### Which pressure brings the mean nearest-neighbour distance of VNi3 (I4/mmm) to a set value

At which pressure does VNi3 (I4/mmm) have a mean nearest-neighbour distance of 2.504 Å, within 0.001 Å? To find out, we run MACE-MPA-0 calculations in MACE at several settings. Here the available settings are 0, 1.5, 3, 4.5 and 6 GPa, and results exist for no others.

We begin at 0 GPa and obtain 2.510 Å. As the value we have is too high, we use the fact that pressure usually brings the atoms closer together to decide where to go next. This points to 3 GPa, for which the calculation gives 2.499 Å. On a straight line through the last two points, the target lies at about 1.6 GPa. The closest setting we can use is 1.5 GPa, and there the result is 2.504 Å. With this result inside the tolerance, the search is finished.